Biaxial strain in the (0001) plane required for a given volume per atom of AlInO3 (R32)

The task is to determine the biaxial strain in the (0001) plane at which the volume per atom of AlInO3 (R32) reaches 10.97 Å³, within 0.01 Å³. This is addressed by calculations with MACE-MPA-0 in MACE. Calculations are available only at the following settings: -0.5, 0, +0.5 and +1 %.

At 0 %, the initial run gives 10.85 Å³. The value so far is too low. Since stretching a crystal usually gives it more volume, the next run uses +1 %, which gives 10.98 Å³. This meets the tolerance, and the search is complete after two runs.